## Locating a prescribed density within crystals of space group P6/mmm that contain hafnium

Which of 12 crystals of space group P6/mmm that contain hafnium has a density of 8.0 g/cm³, within 0.1 g/cm³? The density is calculated for one candidate at a time with PBE in the unnamed code.

The mean atomic mass of every candidate is already known. The table lists it.

| candidate | mean atomic mass (u) |
|---|---|
| LiHf2O2 | 79 |
| HfPt2 | 190 |
| HfB | 95 |
| HfBe2Si2 | 51 |
| HfC | 95 |
| Sr2HfF3 | 68 |
| HfBiH2 | 97 |
| MgHf2O | 99 |
| CaHf4 | 151 |
| Hf3S5 | 87 |
| HfB4 | 44 |
| HfF5 | 46 |

The choice is guided by a trend seen in earlier results for crystals of space group P6/mmm that contain hafnium. In these, the density is mostly higher where the mean atomic mass is higher.

A first calculation for HfF5 gives a density of 5.6 g/cm³. The next candidate, LiHf2O2, has a higher mean atomic mass of 79 u, since the last result was too low. It gives 7.1 g/cm³. The straight line through the previous two results points to a mean atomic mass of about 99 u. The nearest candidate left is MgHf2O, whose mean atomic mass is 99 u. The result is 7.7 g/cm³. The result falls short of the target. We therefore turn to CaHf4, whose mean atomic mass of 151 u is higher. Its value is 8.0 g/cm³. This lies within the tolerance. This crystal is the one that was sought.